I wanted to know at which pressure the lattice parameter c of Ga3Sb2P (P3m1) reaches 20.38 Å, within 0.02 Å. I answered this with calculations using PET-OMat-S in UPET 0.3.1. Calculations are possible at 0, 1.5, 3 and 4.5 GPa only, and at no other setting.

The first run, at 0 GPa, gives 20.84 Å. The current value is too high. From physics, pressure usually shortens the lattice parameters. The next setting is therefore 1.5 GPa, and there the value is 20.66 Å. The linear estimate from the last two runs is about 3.8 GPa. I used 4.5 GPa, the nearest setting available, and it gives 20.37 Å. That result lies close enough to the target of 20.38 Å, and the search stops after three runs.